At which biaxial strain in the (001) plane the volume per atom of SiC (zinc blende) reaches 10.30 Å³, within 0.01 Å³, is determined below by a series of SCAN calculations in GPAW. The available runs are restricted to the settings -1, -0.5, 0, +0.5 and +1 %.

Starting at 0 %, the calculation returns 10.37 Å³. It is known that stretching a crystal usually gives it more volume. With the present value too high, the appropriate next setting is -1 %, and it gives 10.23 Å³.

Drawing a straight line through the two most recent results gives about -0.50 % for the target. The run at -0.5 %, the nearest available setting, gives 10.30 Å³. With this result the target of 10.30 Å³ is met within the tolerance, and the search ends.